A search over crystals that contain nickel for a given volume per atom

Among 13 crystals that contain nickel, I looked for one with a volume per atom of 18.46 Å³ to within 0.40 Å³. The calculations were done with PBEsol in VASP 6.6.1, one candidate at a time.

We already know the mean atomic mass of all the candidates. They are listed here:

| candidate | structure | mean atomic mass (u) |
|---|---|---|
| Al4NiCuIr2 | Cmmm | 76.8 |
| Ni7PdPtRu3 | Pmmm | 84.6 |
| YFeNiSi2 | I-4m2 | 51.9 |
| Hf5Co4Ni | P4/mmm | 118.7 |
| Fe3Ni5 | Amm2 | 57.6 |
| NiPdTe2Se2 | P2/m | 96.4 |
| CoNiSi2 | Pmn2_1 | 43.4 |
| Ni6Ru2Si3Ge | P3m1 | 59.3 |
| Ni3PtSi3Ge | Pm | 66.0 |
| La2InNi2 | P4/mbm | 102.0 |
| InNiSn2 | P-6m2 | 102.7 |
| CoNi3Cu8 | Pm-3m | 61.9 |
| Rb2NiF6 | Fm-3m | 38.2 |

Earlier results for crystals that contain nickel show that those with a higher mean atomic mass mostly have a larger volume per atom, so I used that to guide the choice.

1. I started with La2InNi2, which gave 21.55 Å³.
2. The value is too high, so the next choice was Ni7PdPtRu3, whose mean atomic mass is lower at 84.6 u. It came out at 11.93 Å³.
3. A straight line through the last two results puts the target at a mean atomic mass of about 96.4 u. Of the candidates left, NiPdTe2Se2 comes nearest, at 96.4 u, and it gave 20.78 Å³.

To answer your question: we did not find a match. The rule guiding the search, together with what we have computed, puts the mean atomic mass of the wanted crystal somewhere from 84.6 u to 96.4 u. None of the candidates we have not yet tried lies in that window. The nearest result was that of NiPdTe2Se2, with 20.78 Å³.